We look for the shear strain between [1-100] and [0001] at which B (R-3m) has a band gap of 1.339 eV. A deviation of up to 0.008 eV is accepted. The calculations use PBE in GPAW. Before these calculations, the structures were relaxed with another method. That method was PBEsol. The available settings are limited to 0, +1.2, +2.4 and +3.6 %.

The first run is at 0 %. It gives 1.439 eV.

With the starting setting at the edge of what is available and its result above the target, the search can only proceed in one direction. It moves to +2.4 %, where the calculation returns 1.338 eV.

The result falls inside the tolerance. The search is complete.

If we interpolate between the runs, exactly 1.339 eV corresponds to about +2.38 %.